The question addressed here is at which share of Ru replaced by As the lattice parameter a of AlRu (CsCl type) comes to 2.9926 Å, allowing a deviation of 0.0010 Å. Calculations with r2SCAN, run in the unnamed code, are used to answer it. Because runs are possible only at 0, 3.7, 6.25 and 12.5 %, any setting outside this list lies beyond what the data set can address.

At 3.7 %, the starting point, the calculation yields 2.9880 Å. Because the value falls short of the target and the right direction cannot be told from a single run, a second run is placed at 0 %, with the result 2.9818 Å. A straight line through the last two runs reaches the target at about 6.4 %. The nearest available setting is 6.25 %, and the run there gives 2.9921 Å. This is within the tolerance of the target, so the search ended here after three runs.